### A search for a wanted minimum direct gap among crystals that contain indium

There are 14 crystals that contain indium to choose from. The aim is a minimum direct gap of 1.7 eV, within 0.1 eV. Candidates are calculated one after the other with rev-vdW-DF2 in CP2K. The table below gives the formation energy for each candidate. These values come from earlier calculations.

| candidate | structure | formation energy (eV/atom) |
|---|---|---|
| Ga2InN3 | Imm2 | −0.374 |
| Al5InSb6 | P3m1 | −0.169 |
| InS | P6_3/mmc | −0.623 |
| Y3Al2InN6 | P31m | −1.274 |
| GaIn3Se2S2 | P3m1 | −0.553 |
| LiInTe2 | P-4m2 | −0.591 |
| InSe | P6_3/mmc | −0.495 |
| Sc2Al2InN5 | C2/m | −1.312 |
| YAl2InN4 | P-42m | −1.053 |
| NaInF4 | R-3m | −2.632 |
| InTe | P6_3/mmc | −0.398 |
| NaInCl4 | R-3m | −1.361 |
| ScAl4InN6 | Cm | −1.392 |
| ScInN2 | P3m1 | −0.900 |

Within crystals that contain indium, crystals with a higher formation energy mostly show a smaller minimum direct gap. This comes from earlier results. It guides which candidate we try.

NaInF4 is the first candidate. It gives a minimum direct gap of 4.0 eV. This is above the target. A higher formation energy should help. Sc2Al2InN5 has a formation energy of −1.312 eV/atom, and its result is 1.6 eV. This is within the tolerance of the target. This crystal is the one we were looking for.